Find the biaxial strain in the (001) plane at which Sc8AlInN10 (P2/m) has a density of 4.78 g/cm³, within 0.02 g/cm³. The runs use LDA in VASP. Only the settings 0, +1.5, +3 and +4.5 % can be used for runs.

Run 1, at 0 %, gives 4.93 g/cm³. Because stretching a crystal usually lowers its density, a result that is too high calls for +1.5 % next. It gives 4.83 g/cm³. The last step went the right way but not far enough, so the next run is at +3 %, further on. It gives 4.72 g/cm³. The target 4.78 g/cm³ falls between the results for the adjacent settings +1.5 % and +3 %, and neither lies within the tolerance. The closest result is 4.83 g/cm³, for +1.5 %. A linear estimate gives about +2.2 %.